The aim was to identify, among 16 films that contain molybdenum, a crystal whose density of states near the Fermi level equals 0.85 states/eV per atom to within 0.03 states/eV per atom. Calculations at the PBEsol level were run with Quantum ESPRESSO for one candidate at a time.

For each candidate, the mean nearest-neighbour distance was determined in earlier calculations. These values are listed in the following table.

```
candidate	crystal structure	film	mean nearest-neighbour distance (Å)
RuMoSi(110)	half-Heusler	4.1 Å	2.37
TiMoC(11-20)	P3m1	4.5 Å	2.03
ZrMoN2(11-20)	P-6m2	8.9 Å	2.10
Nb2Mo3(001)	–	8 Å, Nb at the surface	2.69
WMo(100)	Cmmm	7.9 Å	2.64
Ta2Mo5(001)	I4/mmm	11.1 Å	2.69
MoSiGe(100)	I4mm	11.4 Å	2.59
W5Mo2(110)	C2/m	8.6 Å	2.61
CoW3Mo(100)	–	13 Å, Co at the surface	2.52
WMoSi4(100)	C2/m	11.7 Å	2.55
W2MoSi6(100)	Fmmm	9.1 Å	2.52
NiPtMo(100)	Imm2	6.7 Å	2.53
WMoN2(11-20)	P3m1	7.3 Å	1.98
NbMoAs2(10-10)	P-3m1	8.6 Å	2.49
TiMoN2(11-20)	P-6m2	7.1 Å	2.05
W2Mo(001)	Fmmm	6.7 Å	2.66
```

Earlier results for films that contain molybdenum show that those with a larger mean nearest-neighbour distance mostly have a higher density of states near the Fermi level. This is used to guide the choice of candidates.

The calculations began with W2Mo(001), whose density of states near the Fermi level came out as 0.90 states/eV per atom.

The value exceeds the target. Accordingly, W5Mo2(110), whose mean nearest-neighbour distance is smaller at 2.61 Å, was calculated next and yielded 0.84 states/eV per atom.

This crystal meets the tolerance and is recorded as the result of the search, which required two runs.